### Finding the biaxial strain in the (110) plane that gives Ga2CdSe4 (I-4) a target mean nearest-neighbour distance

We want to find the biaxial strain in the (110) plane that brings the mean nearest-neighbour distance of Ga2CdSe4 (I-4) to 2.491 Å, give or take 0.001 Å, using PBE in VASP 6.6.1. Runs can be done at -0.75, 0, +0.75 and +1.5 %, but not at any setting in between or beyond.

The search begins at 0 %, with a result of 2.489 Å.

The current result is too low. Given that stretching a crystal usually moves its atoms apart, the setting +1.5 % is the sensible next step, and it yields 2.494 Å.

A linear estimate from the last two runs points to about +0.60 %. We use +0.75 %, the nearest setting we can run, and obtain 2.492 Å.

That is close enough to the target of 2.491 Å, so the search ends after three runs.

The table below lists every run described above, in the order in which they were made.

```
strain (%)	mean nearest-neighbour distance (Å)
0	2.489
1.5	2.494
0.75	2.492
```